Calculations with r2SCAN in the unnamed plane-wave code are used to identify which of 12 crystals of space group P3m1 reaches a minimum optical phonon frequency of 27.5 cm⁻¹, within 4.0 cm⁻¹, by taking the candidates one at a time. Earlier calculations give the bulk modulus of each candidate, and these values are listed in the table below.

```
candidate     bulk modulus (GPa)
Al3AsP2                     85.4
HfWSi                      161.4
AlGa5SbP5                   79.7
Al2CuPt                    139.5
Hf2TaC2N                   276.9
MgCd3Se2S2                  55.0
Ta2WCN2                    368.5
Ti3Al2WC2                  167.1
Zn4Hg2Te3Se3                50.8
Mg2ZnCdO4                  122.7
AgPdSnSb                    78.3
V2WCN2                     357.9
```

Since earlier results for crystals of space group P3m1 show that a higher bulk modulus mostly goes with a higher minimum optical phonon frequency, the bulk modulus of each candidate serves as a guide in choosing which one to try.

The search begins with Ti3Al2WC2, which yields 88.0 cm⁻¹. Because the last value is too high, the next candidate should have a lower bulk modulus. Zn4Hg2Te3Se3, at 50.8 GPa, is chosen and yields 18.6 cm⁻¹. A straight line through the last two results puts the target at a bulk modulus of about 65.7 GPa. Of the candidates left, MgCd3Se2S2 comes nearest, at 55.0 GPa, and it gives 29.0 cm⁻¹. This crystal is therefore the one the search was looking for.